Search among crystals that contain nitrogen for a given mean nearest-neighbour distance

A search is made among 11 crystals that contain nitrogen for a mean nearest-neighbour distance of 2.18 Å, within 0.01 Å. One candidate at a time is calculated, with PET-OMat-S in UPET. The mean atomic mass of each candidate is already known and is listed below.

| candidate | structure | mean atomic mass (u) |
|---|---|---|
| ZrNb4CrN6 | P3m1 | 49.9 |
| Y3Ga2InN6 | Cm | 50.4 |
| TaMoN2 | Pmm2 | 76.2 |
| Al7InP4N4 | Cm | 30.2 |
| Al2PN | P3m1 | 24.7 |
| Y6ScInN8 | C2/m | 50.3 |
| VCrMo4N6 | P3m1 | 47.6 |
| HfTi2N3 | I4/mmm | 52.7 |
| Al3CoN | R3m | 30.8 |
| Ti6AlTlN2 | Fm-3m | 54.7 |
| Y3In2N5 | R-3m | 56.6 |

The choice was guided by earlier results for crystals that contain nitrogen: where the mean atomic mass is higher, the mean nearest-neighbour distance is mostly larger as well.

For TaMoN2, taken first, the mean nearest-neighbour distance is 2.21 Å.

The result is too high, so a crystal with a lower mean atomic mass is taken next: Ti6AlTlN2, with 54.7 u. It gives 2.26 Å.

For Ti6AlTlN2, the result went the wrong way, contrary to expectation from the mean atomic mass. Other factors evidently play a part. The search is continued. To bring the result down, VCrMo4N6 is calculated next, with a lower mean atomic mass of 47.6 u. It gives 2.13 Å.

A straight line through the last two points meets the target at a mean atomic mass of about 50.3 u. Y6ScInN8 is taken as nearest, at 50.3 u, and gives 2.39 Å.

The value lies above the target. A lower mean atomic mass is therefore sought, and ZrNb4CrN6, at 49.9 u, gives 2.18 Å.

The crystal sought has been found.